Determination of the pressure at which ZnS (zinc blende) attains a target lattice parameter a

The aim was to find the pressure for which the lattice parameter a of ZnS (zinc blende) equals 5.149 Å to within 0.010 Å. To this end, PBEsol+D3 calculations were run with SIESTA. No runs can be carried out except at 0, 3, 6, 9 and 12 GPa.

The starting point was 0 GPa, for which 5.350 Å was found. So far the result is too high. It is known that pressure usually shortens the lattice parameters. Accordingly, 6 GPa is chosen as the next setting, and 5.241 Å is obtained. According to a straight line through the last two runs, the target lies at about 11.1 GPa. The closest setting available, 12 GPa, gave 5.154 Å. This lies within the tolerance, and the search is ended.

The complete sequence of runs is given in the following table.

```
pressure (GPa),a (Å)
0,5.350
6,5.241
12,5.154
```